At what thickness of a film with (100) faces does TiCu (P4/nmm) have a density of states near the Fermi level of 1.161 states/eV per atom, to within 0.010 states/eV per atom? I find out with calculations in VASP 6.6.1, using PBE. For this question I am restricted to runs at 4.7, 6.2, 7.8 and 9.4 Å.

Beginning with 7.8 Å, I get 1.009 states/eV per atom. Too low. To find the direction I need a second point, and at 4.7 Å I obtain 1.163 states/eV per atom. With this value inside the tolerance, the search is complete after two runs.